# Selecting a crystal by minimum direct gap from a set of crystals that contain silicon

In this exercise we search among 11 crystals that contain silicon for one whose minimum direct gap is 4.807 eV within 0.200 eV. Each candidate is calculated in turn with BLYP in SIESTA 5.4.2. We start from structures that had already been relaxed with PBE. For each candidate we already know the mean atomic mass, as shown in the following table.

| candidate | structure | mean atomic mass (u) |
|---|---|---|
| Si5Ge | I-4m2 | 35.51 |
| HfSi2GeO8 | I-4m2 | 36.27 |
| Si3N4 | P31c | 20.04 |
| Si2Ge | P3m1 | 42.93 |
| Si3Ge | R3m | 39.22 |
| SiC | P6_3mc | 20.05 |
| SiO2 | C222_1 | 20.03 |
| SiSnC2 | P3m1 | 42.70 |
| Lu2Si2O7 | C2/m | 47.10 |
| GeSiC2 | P3m1 | 31.18 |
| Zr3Si3N8 | R3 | 33.57 |

Earlier results for crystals that contain silicon show that mean atomic mass and minimum direct gap mostly move in opposite directions, so that a higher mean atomic mass tends to go with a smaller value of minimum direct gap. We use this to guide the choice among the candidates.

We start with HfSi2GeO8, for which the calculation gives 1.030 eV. That falls short, so we pick a candidate with a lower mean atomic mass, namely SiO2 (20.03 u), which yields 5.860 eV. Since the result is too high, we choose SiC, whose mean atomic mass of 20.05 u is higher. The calculation gives 3.416 eV. We are below the target and therefore move to a lower mean atomic mass. For Si3N4, at 20.04 u, we find 4.870 eV. The result meets the condition, so this is the crystal sought, found after four runs.